Which of these 14 crystals that contain titanium has a formation energy of -1.533 eV/atom, within 0.100 eV/atom? I answered this with PBE calculations in Quantum ESPRESSO 7.5, one candidate after another. Earlier calculations give the following mean nearest-neighbour distance for the candidates:

| candidate | structure | mean nearest-neighbour distance (Å) |
|---|---|---|
| La2ScTiO6 | I4/m | 2.11 |
| Hf2Ti2VN5 | R-3m | 2.16 |
| LuTiB2O6 | R-3 | 1.54 |
| TiSiGe | Imm2 | 2.71 |
| Ti2Ni2SiGe | P2_1/m | 2.42 |
| HfTi3O8 | P2/m | 1.99 |
| TiSn2O6 | C222 | 1.87 |
| TiWPC | P-6m2 | 2.25 |
| HfTiNb2O8 | Cmm2 | 2.03 |
| Ti3Al2Mo3C4 | P3m1 | 2.22 |
| SrTiO3 | Amm2 | 2.06 |
| HfTi | C2/m | 2.98 |
| TiVO4 | Pc | 1.85 |
| TiVW2O10 | Pmm2 | 1.84 |

I rely on a trend seen in earlier results for crystals that contain titanium: those with a larger mean nearest-neighbour distance mostly have a higher formation energy. My first calculation is for HfTi3O8. The result is -3.119 eV/atom. That is too low, so I take a crystal with a larger mean nearest-neighbour distance: Ti2Ni2SiGe, with 2.42 Å. It gives -0.758 eV/atom. The last two results define a straight line that reaches the target at a mean nearest-neighbour distance of about 2.28 Å. Of the candidates not yet calculated, TiWPC (2.25 Å) is closest, and its result is -0.655 eV/atom. TiWPC did not behave as the rule of thumb predicts and moved the value away from the target. I conclude that the mean nearest-neighbour distance is not everything and continue. To bring the value down I go to a smaller mean nearest-neighbour distance: HfTiNb2O8 at 2.03 Å gives -2.864 eV/atom. Drawing a straight line through the two most recent results, the target corresponds to a mean nearest-neighbour distance of roughly 2.16 Å. Of the candidates left, Hf2Ti2VN5 (2.16 Å) is nearest, and its result is -1.543 eV/atom. I stopped here, since this crystal fits the target of -1.533 eV/atom.